We determine the strain along [001] under uniaxial stress at which Ta3NbSe16I2 (F222) attains a density of 6.337 g/cm³ to within 0.009 g/cm³, using PBEsol in VASP 6.6.1. Runs can be carried out only at -2, -1, 0, +1 and +2 %, with no intermediate settings.

Starting from 0 %, the calculation gives 6.295 g/cm³. -2 % is chosen next because the value is too low and stretching a crystal usually lowers its density. This run gives 6.381 g/cm³.

A linear estimate from the last two points places the target near -1.0 %. We run the closest setting, -1 %, and obtain 6.339 g/cm³. This value falls inside the tolerance, which concludes the search.